My question here is simple: what biaxial strain in the (100) plane brings the strain normal to the plane of Fe2PdRu (P4/mmm) to 2.788 %, give or take 0.300 %? To find out, I ran PBEsol calculations in VASP 6.6.1. Only the following settings could be computed: -1.5, -0.75, +0.75 and +1.5 %.

I started at +0.75 % and got -1.287 %. So far the value was too low. It is well established that a crystal that is stretched in a plane usually gets thinner across it, so the next setting to try was -0.75 %, and it gave 1.289 %. A straight line through the last two runs reaches the target at about -1.62 %. The nearest setting available is -1.5 %, and it gives 2.622 %. That result lies within the tolerance, so three runs were all it took.